The question here is the biaxial strain in the (110) plane at which AgF (rock salt) attains an in-plane stress of 0.09 GPa, within 0.02 GPa, and it is answered by calculations with PBEsol in VASP 6.6.1. Runs could be performed at -1, -0.5, +0.5 and +1 % and at no other settings.

Starting at +1 %, the value obtained is -0.26 GPa. With the first run placed at the extreme end of the range and its result too low, the search could only move in one direction. +0.5 % was therefore tried next, giving -0.13 GPa. The last two runs, joined by a straight line, point to about -0.35 %. The closest available setting, -0.5 %, gives 0.09 GPa. Since this is within the tolerance of the target value, the search was complete after three runs.